Finding the pressure that gives Si5Ge3PbC3 (P3m1) a chosen mean nearest-neighbour distance

The mean nearest-neighbour distance of Si5Ge3PbC3 (P3m1) is to be brought to 2.131 Å, within 0.004 Å, by a suitable choice of pressure. The calculations use rev-vdW-DF2 in VASP. The choice is limited to 0, 4, 8 and 16 GPa, since these are the only settings at which runs can be made.

The first run, at 0 GPa, gives 2.210 Å. It is known that pressure usually brings the atoms closer together. As the value obtained so far is too high, the search moves to 8 GPa, and the result there is 2.177 Å. A linear estimate from the last two results places the target near 19.2 GPa, so the next run is at 16 GPa, the closest setting. It gives 2.133 Å. This meets the target of 2.131 Å within the tolerance, and no further runs are needed.